# The volume per atom of crystals that contain oxygen and the search for a target value

The question is which of 13 crystals that contain oxygen reaches a volume per atom of 19.78 Å³, to within 0.30 Å³. Each candidate is calculated in turn using MACE-MPA-0 in MACE 0.3.16.

Below, the table lists the mean atomic mass of each candidate, which is already known.

\begin{tabular}{lrr}
\hline
candidate & structure & mean atomic mass (u) \\
\hline
Be3CdO4 & Pm & 25.4 \\
Ba3CaNb2O9 & P6\_3/mmc & 52.1 \\
Na2GaCoO4 & P-3m1 & 29.8 \\
Y4SO5 & P2\_12\_12 & 46.8 \\
La2LuAlO6 & Pm & 57.6 \\
CdCu2SnO4 & C2/m & 52.8 \\
GaInSiO4 & C2/m & 39.5 \\
ZrHfS3O & Imma & 63.6 \\
Mg2Zn2CdO5 & Imm2 & 37.2 \\
Sc2Ge2O7 & Fd-3m & 31.6 \\
Sr2Ga2HgO6 & R-3m & 55.6 \\
Ba2SrCaNb4O12 & I4/mmm & 48.3 \\
ScNb2AlO8 & C222 & 32.1 \\
\hline
\end{tabular}

The next candidate was chosen using a trend from earlier results for crystals that contain oxygen: a higher mean atomic mass mostly goes with a larger volume per atom. Sc2Ge2O7 is calculated first, with a result of 10.45 Å³. Because this is too low, we move to a higher mean atomic mass and calculate ZrHfS3O, whose mean atomic mass is 63.6 u. This gives 19.74 Å³. The search stopped here, since this crystal gives the required value within the tolerance.